The target was a volume per atom of 12.950 Å³, within 0.020 Å³, for YSc2In2N5 (Immm), to be reached by choosing the biaxial strain in the (001) plane. The calculations were done with PBE in Quantum ESPRESSO. Runs were possible only at -0.8, 0, +0.8 and +1.6 %.

The search began at 0 %, which gave 12.802 Å³.

The value so far was too low. Since stretching a crystal usually gives it more volume, the next run used +0.8 %, which gave 12.953 Å³.

Since this lay within the tolerance, the search was complete.

Exactly 12.950 Å³ would have been reached at about +0.784 %, interpolating between the runs.